This search determines which of 10 crystals that contain ruthenium reaches a mean nearest-neighbour distance of 2.4765 Å within 0.0300 Å. The mean nearest-neighbour distance is obtained with LDA in VASP, for one candidate per run.

Each candidate is listed with its mean atomic mass, which does not need to be calculated.

```
candidate   structure  mean atomic mass (u)
MnRu3B2C2       P-6m2                 50.47
La2TiRuO6      P4/mmm                 52.28
HfRu        CsCl type                139.78
Hf3Ru3BiP2        P-6                123.29
Rh3Ru7          P-6m2                101.62
NbRuW2O8         Cmmm                 57.47
PtRu3            Pmm2                124.57
NbAlRu2        P4/mmm                 80.51
NiRhRu2          P3m1                 90.94
Ni2CuRu          Cmmm                 70.50
```

In earlier results for crystals that contain ruthenium, crystals with a higher mean atomic mass mostly also had a larger mean nearest-neighbour distance, and this is used to direct the search. The search begins with PtRu3, which gives 2.6345 Å. To lower the result, Rh3Ru7 is chosen, whose mean atomic mass is lower (101.62 u). Its value is 2.6113 Å. Since the value exceeds the target, the search moves to a lower mean atomic mass. NiRhRu2, at 90.94 u, gives 2.5351 Å. The two most recent results, on a straight line, reach the target at a mean atomic mass of approximately 82.73 u. Calculated next: NbAlRu2 (80.51 u), with 2.6262 Å. The result for NbAlRu2 moved away from the target, contrary to the rule of thumb. Mean atomic mass therefore does not determine the outcome alone. The search continues. To lower the result, Ni2CuRu is chosen, whose mean atomic mass is lower (70.50 u). Its value is 2.4867 Å. The result agrees with the target of 2.4765 Å within the tolerance. This crystal is therefore the one sought, found after five runs.